Finding the pressure that gives ZnSiN2 (Pna2_1) a chosen band gap

The question was at which pressure the band gap of ZnSiN2 (Pna2_1) reached 4.31 eV, within 0.03 eV. We answered it with r2SCAN calculations in Quantum ESPRESSO 7.5. Runs were possible only at 0, 5, 10, 15 and 20 GPa.

At 0 GPa, the first run gave 3.78 eV. The first run had used the setting at one end of the range. Its result was too low. Only settings on one side were left. The next was 5 GPa. It gave 3.97 eV.

The linear estimate from the last two runs was about 13.9 GPa. The nearest setting we could use was 15 GPa. There the value was 4.30 eV. The result was close enough to the target of 4.31 eV. The search ended after three runs.

The table below lists all runs in the order they were made.

```
pressure (GPa)	band gap (eV)
0	3.78
5	3.97
15	4.30
```